The aim is to find the strain along [11-20] under uniaxial stress at which the transverse strain of SiGe2 (P3m1) equals 0.433 % to within 0.040 %. Calculations were performed with Tersoff in LAMMPS 22 Jul 2025. Within this data set, the setting takes the values -2, -1, +1 and +2 % only.

The search starts at -1 %, with a result of 0.217 %. It is known that a crystal that is stretched in one direction usually shrinks across it. As the value so far is too low, the next run used -2 % and yielded 0.448 %. With this result inside the tolerance, the search is complete. It required two runs.